I look among 10 crystals that contain ruthenium for one with a density of states at the Fermi level of 0.48 states/eV per atom within 0.03 states/eV per atom, calculating each candidate in turn with PBE in SIESTA 5.4.2.

The table gives the mean nearest-neighbour distance of each candidate, taken from earlier calculations.

```
candidate             mean nearest-neighbour distance (Å)
Ag2Ru (antifluorite)                                2.696
CoIrRuSi6 (I4mm)                                    2.394
RhRu (P2/m)                                         2.639
CoPdRuSi6 (I4mm)                                    2.395
La2AlRuO6 (P4/mmm)                                  2.086
Co2Ru (antifluorite)                                2.401
TiCoRuSi6 (I4mm)                                    2.425
Al2NiRu (P4/mmm)                                    2.562
Sr2TiRuO6 (I4/m)                                    2.110
Sr2ZrRuO6 (I4/m)                                    2.143
```

Earlier results for crystals that contain ruthenium show that those with a larger mean nearest-neighbour distance mostly have a higher density of states at the Fermi level. I used this to choose among the candidates.

My first calculation is for Sr2ZrRuO6 and gives 0.28 states/eV per atom.

To bring the value up, I pick CoIrRuSi6, with a larger mean nearest-neighbour distance (2.394 Å), and get 0.43 states/eV per atom.

Drawing a straight line through the last two results, I expect the target at a mean nearest-neighbour distance of about 2.478 Å. TiCoRuSi6, with 2.425 Å, is nearest and gives 0.48 states/eV per atom.

With this result, the search is complete. This is the crystal I was after.